The search looks for the share of Se replaced by S that brings the formation energy of In2TeSe (single layer) to -0.5706 eV/atom within 0.0006 eV/atom, using r2SCAN calculations in GPAW 26.7.0. Each run must use one of the following settings: 0, 33.3, 66.7 and 100 %.

Starting at 0 %, the result is -0.5589 eV/atom.

The first run used an end of the available range and gave a value above the target. Only settings on one side remain, so 66.7 % is run next. It gives -0.5680 eV/atom.

From a straight line through the last two results, the target lies near 86 %. At 100 %, the closest available setting, the result is -0.5710 eV/atom.

This meets the target -0.5706 eV/atom within the tolerance. The search ends here, after three runs.